The task is to find the pressure at which Sn (I4_1/amd) has a maximum zone-centre phonon frequency without LO shift of 139.29 cm⁻¹. A deviation of 1.00 cm⁻¹ is allowed. Each run is a calculation with PBEsol, done in VASP 6.6.1. A calculation is possible at 0, 1.5, 3 and 4.5 GPa, but at no other setting.

At 0 GPa, the first calculation gives 131.62 cm⁻¹.

Since the first run sits at the end of the range and gives a value that is too low, only one direction is open. We try 3 GPa. This gives 146.19 cm⁻¹.

Draw a straight line through the last two results. It meets the target near 1.6 GPa. We run at 1.5 GPa, the closest setting. The result is 139.12 cm⁻¹.

Done. The setting 1.5 GPa gives 139.12 cm⁻¹, which meets the target of 139.29 cm⁻¹.